Let's find which strain along [001] under uniaxial stress brings the volume per atom of NaHfCuSe3 (Pnma) to 22.80 Å³, within 0.02 Å³. The calculations use PET-OMat-S in UPET 0.3.1. We can only run the calculation at a fixed set of settings, namely 0, +1.2, +2.4 and +3.6 %.

Our first setting is 0 %, and it gives 22.63 Å³. The current value is too low. It is known that stretching a crystal usually gives it more volume. Following that, the next setting is +2.4 %, with a result of 22.87 Å³.

A linear estimate from the last two points puts the target near +1.7 %. So we go to +1.2 %, the closest available setting, and get 22.75 Å³. Between +1.2 % and +2.4 % there is no other setting to try, and the target of 22.80 Å³ lies between their results. Neither is within the tolerance. The best we have is +1.2 %, with 22.75 Å³. A straight-line interpolation suggests the target would sit near +1.7 %.

Here are all the runs described above, in the order they were made.

| strain (%) | volume per atom (Å³) |
|---|---|
| 0 | 22.63 |
| 2.4 | 22.87 |
| 1.2 | 22.75 |